We now ask which of 11 crystals that contain bromine has a density of 4.33 g/cm³, within 0.07 g/cm³, calculating the density for one candidate at a time with TPSS in VASP 6.6.1. The mean atomic mass of each candidate is known beforehand and is listed below.

| candidate | mean atomic mass (u) |
|---|---|
| Li6Br3N (P-3m1) | 29.54 |
| Mg6As2PBr3 (R32) | 47.20 |
| RbPbBr3 (cubic perovskite) | 106.48 |
| RbHgBr3 (cubic perovskite) | 105.15 |
| TlBr (CsCl type) | 142.14 |
| Na2IBr (P4/mmm) | 63.20 |
| Mg2AsBr (P-6m2) | 50.86 |
| RbGeBr3 (cubic perovskite) | 79.56 |
| RbSnBr3 (cubic perovskite) | 88.78 |
| CsBr (CsCl type) | 106.41 |
| Mg6AsP2Br3 (R32) | 43.53 |

Since earlier results for crystals that contain bromine mostly pair a higher mean atomic mass with a higher density, we can use the mean atomic mass to steer the search among these candidates.

1. The search opens with Mg6As2PBr3, whose calculated density is 3.03 g/cm³.
2. To raise the result, a candidate with a higher mean atomic mass is selected: RbSnBr3 (88.78 u), giving 3.65 g/cm³.
3. A straight line through the last two results puts the target at a mean atomic mass of about 134.38 u. Of the crystals left, TlBr comes nearest, with 142.14 u, and it gives 7.41 g/cm³.
4. If we draw a straight line through the last two results, the target falls at a mean atomic mass of roughly 98.43 u. The closest remaining candidate is RbHgBr3, at 105.15 u, which yields 4.86 g/cm³.

At this point the search can go no further. The rule we have followed, together with what the calculations have shown, puts the mean atomic mass of the wanted crystal somewhere between 88.78 u and 105.15 u, yet none of the remaining candidates lies there. Of everything computed in the four runs, the value for RbHgBr3 came closest, at 4.86 g/cm³.